# Which of the films with (0001) faces has the surface energy we want

Out of 9 films with (0001) faces, which one has a surface energy of 1.922 J/m², within 0.050 J/m²? We calculate surface energy one candidate at a time with SevenNet-0+D3(BJ) in SevenNet. Earlier calculations give us the mean nearest-neighbour distance for each candidate, listed here:

| candidate | crystal structure | film | mean nearest-neighbour distance (Å) |
|---|---|---|---|
| Al2O3(0001) | R-3c | 6.6 Å | 1.7843 |
| GeO2(0001) | P3_221 | 5.7 Å | 1.7101 |
| In2O3(0001) | R-3c | 7.4 Å | 2.0819 |
| Ga2O3(0001) | R-3c | 9.0 Å | 1.8891 |
| GaInO3(0001) | R-3 | 14.1 Å | 1.9988 |
| Si3N4(0001) | P6_3/m | 4.4 Å | 1.6767 |
| SiO2(0001) | P3_221 | 7.3 Å | 1.5917 |
| Gd2O3(0001) | P-3m1 | 5.8 Å | 2.3139 |
| SnO2(0001) | P3_121 | 8.3 Å | 1.9609 |

Looking at earlier results for films with (0001) faces, we see that a larger mean nearest-neighbour distance usually comes with a lower surface energy. That tells us where to look.

Our first calculation is for SiO2(0001), and it gives 2.425 J/m².

The value being too high, the search turns to Al2O3(0001), which has a larger mean nearest-neighbour distance (1.7843 Å). Its calculated value is 1.948 J/m².

This crystal fits, and the search ends after two runs.